## Finding the biaxial strain in the (001) plane that gives Cs2AgBiBr6 (Fm-3m) a set density

VASP 6.6.1 calculations with PBEsol guide the search. The target is a density of 5.107 g/cm³ for Cs2AgBiBr6 (Fm-3m), within 0.010 g/cm³. We vary the biaxial strain in the (001) plane. Only a fixed set of settings is available: -1.2, 0, +1.2 and +2.4 %.

We start at 0 %. The result is 5.038 g/cm³. Our current result is too low. Because stretching a crystal usually lowers its density, we choose -1.2 % next. That run gives 5.114 g/cm³. Target met: -1.2 % yields 5.114 g/cm³. This takes two runs. Interpolation between the runs puts exactly 5.107 g/cm³ at about -1.09 %.